**Finding the share of Br replaced by I that gives CsRbBrCl (P4mm) a target volume per atom**

We looked for the share of Br replaced by I that brings the volume per atom of CsRbBrCl (P4mm) to 33.8 Å³ (tolerance 0.2 Å³), calculating with PBEsol in the unnamed plane-wave code. Calculations can only be run at the following settings: 0, 33.3, 66.7 and 100 %.

Starting at 100 %, we obtain 37.4 Å³. Starting from an extreme setting gave a value above the target. That leaves only the settings on one side, and 66.7 % comes next, at 36.3 Å³. Right direction, not far enough: the run at 0 % yields 33.7 Å³. That is within the tolerance of the target, so the search stops here. By interpolation, the value 33.8 Å³ itself lies at about 2.6 %.

The full sequence of runs is set out below in the order in which they were made.

| share replaced (%) | volume per atom (Å³) |
|---|---|
| 100 | 37.4 |
| 66.7 | 36.3 |
| 0 | 33.7 |